# Matching a desired surface energy within films that contain antimony

Among 10 films that contain antimony, we seek one with a surface energy of 0.22 J/m² to within 0.01 J/m², calculating the surface energy with PET-OMat-S in UPET 0.3.1 for one candidate at a time.

The mean nearest-neighbour distance of each candidate, known from earlier calculations, is listed below.

| candidate | crystal structure | film | mean nearest-neighbour distance (Å) |
|---|---|---|---|
| ZnSiSb2(11-20) | R3m | 8.6 Å | 2.5876 |
| LaSb(001) | rock salt | 16.4 Å | 3.2334 |
| Al3Ga2SbAs4(11-20) | R3m | 8.3 Å | 2.4874 |
| PdBiSb(001) | P-1 | 6.3 Å | 2.7835 |
| SnSb(100) | I-4m2 | 12.1 Å | 3.0518 |
| Al3In2SbAs4(11-20) | R3m | 6.4 Å | 2.5240 |
| B2SbAs(11-20) | R3m | 3.5 Å | 2.0367 |
| Al2InSb3(100) | I-4m2 | 11.1 Å | 2.7227 |
| KSb2(010) | C2/m | 6.3 Å | 3.0693 |
| Al2In3Sb4As(11-20) | R3m | 6.7 Å | 2.7027 |

Previous results for films that contain antimony reveal an inverse correlation: those with a larger mean nearest-neighbour distance mostly exhibit a lower surface energy. This informs the order of evaluation.

1. For the first candidate, Al3Ga2SbAs4(11-20), the calculated surface energy is 0.56 J/m².
2. The result is above the target, so SnSb(100), with a larger mean nearest-neighbour distance of 3.0518 Å, is calculated next and gives 0.21 J/m².

Agreement with 0.22 J/m² is achieved within the tolerance, identifying this crystal as the one sought.